To settle which share of As replaced by Sb yields a lattice parameter c of 6.06 Å for Al5GaAs6 (Pmm2), within 0.02 Å, a series of PBE calculations was run in VASP 6.6.1. Because runs can only be performed at 0, 33.3, 66.7, 83.3 and 100 %, the question comes down to choosing among these settings.

The search begins at 100 %, where the result is 6.22 Å.
The search began at the edge of the range, where the result turned out too high. That narrowed the options to settings on one side only, and the following run, with 83.3 %, gives 6.13 Å.
A linear estimate from the last two runs points to roughly 70 %, so the next run uses the nearest available setting, 66.7 %, and yields 6.05 Å.
That falls inside the tolerance, which brings the search to a close.

Taken together, the calculations described so far appear in the following table in the order in which they were run.

| share replaced (%) | c (Å) |
|---|---|
| 100 | 6.22 |
| 83.3 | 6.13 |
| 66.7 | 6.05 |